Among 12 crystals that contain copper, we searched for one with a mean nearest-neighbour distance of 2.51 Å to within 0.04 Å. Each candidate was calculated in turn with MACE-MPA-0 as implemented in MACE. Each candidate is listed below with its known mean atomic mass.

```
candidate   structure  mean atomic mass (u)
ScIn2Cu3O6       C2/m                    47
CuPdSn8          C222                   112
CoNi2Cu3         P3m1                    61
Al5Cu           P-3m1                    33
ZnCuO2            R3m                    40
GaCuAsCl           Cc                    61
CuSnSb2       Heusler                   106
Al3GaCu4O8      P-3m1                    33
Sr2CuWO6         I4/m                    52
CoCuPt2          Pmmm                   128
ZrCuPb2        P4/nmm                   142
MgCuPCl         I-4m2                    39
```

The search is guided by a trend seen in earlier results for crystals that contain copper. In these, a higher mean atomic mass is mostly accompanied by a larger mean nearest-neighbour distance.

For the first candidate, ScIn2Cu3O6, the mean nearest-neighbour distance came out as 1.94 Å.

Since the value was below the target, we chose a crystal with a higher mean atomic mass. The choice was CuSnSb2, at 106 u, which gave 3.14 Å.

To lower the result, the next candidate needed a lower mean atomic mass. Sr2CuWO6, with 52 u, gave 2.09 Å.

To raise the result, the next candidate needed a higher mean atomic mass. CoNi2Cu3, with 61 u, gave 2.50 Å.

It is therefore the crystal that was looked for. The search required four runs.